Runs with r2SCAN in VASP were used to locate the share of Se replaced by P at which the lattice parameter a of LuTlSe2 (R-3m) equals 4.0886 Å to within 0.0001 Å. Only 0, 7.14, 12.5 and 25 % are available as settings for the runs.

Starting at 7.14 %, the result is 4.0883 Å. The value is below the target. With a single point the direction is unknown, so I tried 25 % next, which gives 4.0653 Å.

This step took the value away from the target, so the next setting is 0 %, in the other direction. It gives 4.0886 Å. The value is acceptably close to 4.0886 Å, so no further runs are needed.